The aim is to find the pressure at which the Fermi velocity of TiCu (P4/nmm) reaches 3.923 ×10⁵ m/s, within 0.010 ×10⁵ m/s. Calculations with PBEsol in GPAW are used to answer this. Before these calculations, the structures were relaxed with a different method, PBE. The choice is limited to 0, 2, 4, 6 and 8 GPa, because runs were possible only at these settings.

Starting at 0 GPa gives a value of 3.711 ×10⁵ m/s.

With the first run at the limit of the range and its value too low, only the settings on the far side were left to try. 2 GPa came next and gave 3.766 ×10⁵ m/s.

A linear estimate based on the last two runs points to about 7.7 GPa. We therefore run at 8 GPa, the closest available setting, and obtain 3.917 ×10⁵ m/s.

This meets the target within the tolerance, which ended the search.

The following table gives every run from this section in the order of calculation.

```
pressure (GPa),mean Fermi velocity (×10⁵ m/s)
0,3.711
2,3.766
8,3.917
```